Search over biaxial strain in the (0001) plane for a target density in Ga3PN2 (P3m1)

Our aim was to locate the biaxial strain in the (0001) plane at which Ga3PN2 (P3m1) has a density of 5.376 g/cm³, allowing a deviation of 0.010 g/cm³, and we did this through a series of r2SCAN calculations in VASP. Our runs are restricted to -1.2, 0, +1.2 and +2.4 %, which means any answer must come from among these points.

The search opened with a run at +2.4 %, which gave 5.080 g/cm³. Since stretching a crystal usually lowers its density, and the value found so far was too low, the search shifted to +1.2 %, where the result was 5.174 g/cm³. From a linear estimate based on the last two runs we expected the target at about -1.4 %, so we ran at -1.2 %, the closest setting available, and obtained 5.371 g/cm³. Since this is within the tolerance, the search was complete.